**Searching crystals that contain sulfur for a target band gap**

Here 9 crystals that contain sulfur are checked one at a time for a band gap of 1.64 eV, to within 0.08 eV, using GLLB-SC in GPAW. The geometries used here had been relaxed with r2SCAN first.

The mean atomic mass of each candidate is known in advance and listed here.

\begin{tabular}{lrr}
\hline
candidate & structure & mean atomic mass (u) \\
\hline
Mg2SeS & I-42d & 39.91 \\
TlBiS2 & R-3m & 119.37 \\
Zn2SeS & Cm & 60.45 \\
Tl3AsS3 & R3m & 112.03 \\
ZnCdHgS3 & C2 & 79.09 \\
Sn2Pb4Te4SeS & Cm & 140.64 \\
Mg3Zn2CdSe3S3 & P31m & 54.10 \\
Pb4Te2SeS & C2/m & 149.38 \\
MgHg2S3 & Imm2 & 86.94 \\
\hline
\end{tabular}

In earlier results for crystals that contain sulfur, the band gap was mostly smaller where the mean atomic mass was higher. This helps decide which candidate to try.

We start with Sn2Pb4Te4SeS and get 0.95 eV. The result is too low. We move to TlBiS2, whose mean atomic mass is lower at 119.37 u, and get 1.27 eV. Drawing a straight line through the last two results, the target should lie near a mean atomic mass of 94.78 u. The closest remaining candidate is MgHg2S3 (86.94 u), which gave 1.61 eV. Found it after three runs. The search ends.